We look for a crystal among 9 crystals of space group P2_1/m with a minimum direct gap of 1.2 eV, to within 0.1 eV. Each run covers one candidate, with PBE+D3(BJ) in Quantum ESPRESSO. The formation energy of each candidate is known from earlier calculations:

```
candidate,formation energy (eV/atom)
CdBiClO2,-1.26
SnSeS,-0.45
CdSnO2,-1.12
SbSI,-0.51
BiSbS3,-0.42
In2SeS,-0.53
CuSO3,-0.55
NaHS,-0.79
AuSO3,-0.39
```

In earlier results for crystals of space group P2_1/m, the minimum direct gap is mostly smaller where the formation energy is higher. This is used to pick candidates. Run 1, AuSO3: 0.4 eV. The result is below the target, so the next candidate has a lower formation energy. In2SeS, at -0.53 eV/atom, gives 1.2 eV. The target of 1.2 eV is met, and the search ends with this crystal.